### Target mean nearest-neighbour distance of SiC (P6_3mc): scan over shear strain between [11-20] and [1-100]

At which shear strain between [11-20] and [1-100] does the mean nearest-neighbour distance of SiC (P6_3mc) come to 1.8720 Å, within 0.0005 Å? Runs with LDA in GPAW 26.7.0 were made to find out. Runs were possible only at the following settings: 0, +1.2, +2.4 and +3.6 %.

The search began at +3.6 %, which gave 1.8646 Å.

With the first run already at the end of the available settings and its result too low, only one side was left to search. The run at +1.2 % followed and gave 1.8717 Å.

The value lay within the tolerance, which ended the search.